# Matching the volume per atom of InPd (CsCl type) to a target value through the strain along [110] under uniaxial stress

The strain along [110] under uniaxial stress at which the volume per atom of InPd (CsCl type) reaches 17.74 Å³, within 0.01 Å³, is sought by calculations with MACE-MPA-0 in MACE 0.3.16. No settings other than -3, -2, -1 and 0 % were considered in the runs.

A first run at 0 % gives 17.84 Å³. So far the value is too high. -1 % is tried next, since stretching a crystal usually gives it more volume. It gives 17.80 Å³. Since the last step fell short, the setting is moved further in the same direction, to -2 %. This yields 17.77 Å³. Linear estimation from the last two results gives about -3.0 %. At -3 %, the nearest setting available, 17.74 Å³ is obtained. With this, the tolerance is satisfied. In total, four runs were made.